## Selecting from films that contain fluorine by ionisation energy

Which of 10 films that contain fluorine has an ionisation energy of 10.42 eV, within 0.20 eV? We calculate the ionisation energy one candidate at a time with PBE0@PBE in GPAW. The crystal structures were relaxed beforehand with PBEsol.

From earlier calculations we already know the band gap of each candidate:

| candidate | crystal structure | film | band gap (eV) |
|---|---|---|---|
| SrF2(001) | Pnma | 3.7 Å | 9.754 |
| Al4N3F3(100) | C2 | 16.2 Å | 3.717 |
| PbF2(010) | Pnma | 7.7 Å | 6.441 |
| Ba2HF3(11-20) | R3m | 4.4 Å | 5.029 |
| YF3(10-10) | P-3m1 | 6.8 Å | 10.120 |
| BaLiTeF(100) | P4/nmm | 6.7 Å | 3.044 |
| CaF2(001) | Pnma | 3.5 Å | 10.296 |
| NaPF6(001) | Fm-3m | 11.7 Å | 10.273 |
| RbSO2F(001) | P2_1/m | 13.6 Å | 6.463 |
| CaLiAlF6(11-20) | P312 | 10.0 Å | 9.249 |

In earlier results for films that contain fluorine, band gap and ionisation energy mostly rise together: a larger band gap tends to mean a higher ionisation energy.

The search begins with SrF2(001), which gives 10.75 eV. We need to come down, so we try a smaller band gap: CaLiAlF6(11-20) at 9.249 eV, which gives 10.71 eV. Linear estimate from the last two results: a band gap of about 5.588 eV. The nearest remaining candidate is Ba2HF3(11-20), with 5.029 eV, and it gives 5.47 eV. Too low. We move to RbSO2F(001), whose band gap is larger at 6.463 eV, and get 7.73 eV. After four runs, the search ends without a match. Judging by the results so far and the rule that guided the search, the crystal we want should have a band gap between 6.463 eV and 9.249 eV, but none of the untried candidates falls in that range. The closest result came from CaLiAlF6(11-20), at 10.71 eV.